At which biaxial strain in the (0001) plane does the volume per atom of ZrSnSe4 (P-3m1) come to 24.516 Å³, within 0.080 Å³? This was answered with PBE+D3(BJ) calculations in GPAW 26.7.0. Runs were possible only at -2.4, -1.2, 0, +1.2 and +2.4 %.

The search started at 0 %, which gave 24.891 Å³. The last value came out too high. As stretching a crystal usually gives it more volume, the appropriate side was clear, and −1.2 % produced 24.476 Å³. The search stopped at −1.2 %, where the result of 24.476 Å³ met the target. Interpolated between runs, the setting for exactly 24.516 Å³ was about −1.08 %.